Goal: find among 9 crystals of space group C222 one with a lattice parameter b of 10.524 Å within 0.070 Å. Candidates are calculated one after another using PW91 in SIESTA. The mean atomic mass is already known for every candidate:

```
candidate  mean atomic mass (u)
Zr2HfTiO8                    45
TiGe2O6                      32
Ti3SiO8                      25
TiC2O6                       19
Si2CO6                       18
ZrSi2O6                      27
TiSi2O6                      22
GeC2O6                       21
TiSi3O8                      22
```

For crystals of space group C222, earlier results link mean atomic mass and lattice parameter b. A higher mean atomic mass mostly means a larger lattice parameter b. The next candidate is chosen on that basis. First: Si2CO6. Result: 8.225 Å. The value is too low, so the search moves to a higher mean atomic mass. Zr2HfTiO8 has 45 u, and its result is 10.536 Å. This is the crystal the search was for. The search ends.